The target was a density of 3.793 g/cm³, within 0.200 g/cm³, among 12 crystals of space group Amm2. Calculations used PBE+D3(BJ) in CP2K 2026.2, one candidate at a time. The mean atomic mass of each candidate was already known and is listed below.

\begin{tabular}{lr}
\hline
candidate & mean atomic mass (u) \\
\hline
Ga3InAs2P2 & 67 \\
Ga4Sb3As & 90 \\
CdPbTeSe & 132 \\
B4Sb3As & 60 \\
Al4Sb3As & 69 \\
Ga2In2Sb3As & 101 \\
Li4SiSnP4 & 30 \\
GaB5P3N3 & 22 \\
In4Sb3As & 112 \\
Zn3CdTe2S2 & 78 \\
Ga3InSb2As2 & 90 \\
LiPb & 107 \\
\hline
\end{tabular}

For crystals of space group Amm2, earlier results indicated that the density was mostly higher when the mean atomic mass was higher. Candidates were picked on that basis.

1. For B4Sb3As, the first candidate, the result was 5.914 g/cm³.
2. Too high. A lower mean atomic mass was sought, and GaB5P3N3, at 22 u, gave 2.743 g/cm³.
3. A linear estimate from the last two results placed the target near a mean atomic mass of 35 u. The closest candidate left was Li4SiSnP4, at 30 u, which gave 2.849 g/cm³.

After three runs, no crystal was found. The results and the search rule placed the mean atomic mass of the wanted crystal between 30 u and 60 u, and none of the remaining candidates lay in that interval. The nearest value came from Li4SiSnP4, with 2.849 g/cm³.